Among 8 crystals of four elements, which one has a band gap of 1.0 eV, within 0.1 eV? I find out with PBEsol calculations in SIESTA, one crystal at a time. The table below lists the mean nearest-neighbour distance of each candidate, taken from earlier calculations.

```
candidate   structure  mean nearest-neighbour distance (Å)
CaZnCd2O4        Amm2                                2.078
LaAl2SbO6          R3                                1.986
TiRuBi2O6        R-3m                                2.067
SrTiAl2O6      P4/mmm                                1.965
HfTaSiC           R3m                                2.331
ScGaCu2O4       P-3m1                                1.891
Cu4Ag2AuSn       P3m1                                2.593
GaIn3AsN3          Pm                                2.161
```

For crystals of four elements, a larger mean nearest-neighbour distance has mostly gone with a smaller band gap in earlier results, and this guides my choice. I start with Cu4Ag2AuSn. The calculation gives 0.0 eV. Since the value is too low, I move to HfTaSiC, whose mean nearest-neighbour distance is smaller at 2.331 Å. The result is 0.0 eV. The result is below the target. I therefore choose TiRuBi2O6, with a smaller mean nearest-neighbour distance of 2.067 Å, and get 0.0 eV. This is too low, so I take a crystal with a smaller mean nearest-neighbour distance next: ScGaCu2O4, whose mean nearest-neighbour distance is 1.891 Å. It gives 1.0 eV. This is the crystal I was looking for, so the search ends after four runs.